Search for the biaxial strain in the (001) plane that yields a specified volume per atom in CaVAsO6 (Cm)

For CaVAsO6 (Cm), the biaxial strain in the (001) plane is sought at which a volume per atom of 14.20 Å³ is obtained, with a tolerance of 0.02 Å³. All runs were carried out with r2SCAN in VASP. The settings accessible to the calculations are restricted to -1, -0.5, 0, +0.5 and +1 %.

The first calculation, at +1 %, gives 14.46 Å³. It is known that stretching a crystal usually gives it more volume. With the value so far too high, +0.5 % was therefore calculated next, giving 14.37 Å³.

A linear estimate from the last two runs places the target at about -0.44 %. The calculation is therefore performed at -0.5 %, the closest available setting, and yields 14.20 Å³. This is within the tolerance of the target, 14.20 Å³, and the search was ended after three runs.

The runs are summarized below in chronological order.

```
strain (%),volume per atom (Å³)
1,14.46
0.5,14.37
-0.5,14.20
```